Screening crystals that contain lithium for a target minimum direct gap

Out of 14 crystals that contain lithium, the goal is one with a minimum direct gap of 5.18 eV, within 0.30 eV. Candidates are calculated one after another with r2SCAN in GPAW 26.7.0. The crystal structures were relaxed beforehand with PBE, not with the method used for these values.

The table below gives the known mean atomic mass of each candidate.

```
candidate            mean atomic mass (u)
Li2NbAsO6 (R3)                      27.77
Li4ZrS3O (Cmc2_1)                   25.68
LiGaF4 (R-3m)                       25.44
LiSbS3 (R3c)                        44.98
LiCuBrCl (R3m)                      46.46
Li8GePbO8 (Amm2)                    25.74
LiBiO3 (R-3c)                       52.78
NaLiTa2O6 (R3)                      48.78
NaLiCo2O4 (P2/m)                    26.47
LiNbS3 (R3c)                        39.21
NaLi2F3 (I4/mmm)                    15.64
Li2HfF6 (P-31m)                     34.04
Li6Br3N (I4/m)                      29.54
NaLiSc2Se4 (P4/mmm)                 54.47
```

Among crystals that contain lithium, a higher mean atomic mass has mostly gone together with a smaller minimum direct gap in earlier results, and we can use that to pick candidates.

I started with Li6Br3N, which gives 2.89 eV. We are below the target, so I chose NaLi2F3, which has a lower mean atomic mass (15.64 u). The calculation gives 8.21 eV. Drawing a straight line through the last two points, the target sits near a mean atomic mass of 23.56 u. The closest remaining crystal is LiGaF4, at 25.44 u, which gives 5.35 eV. So this crystal is the one, found after three runs.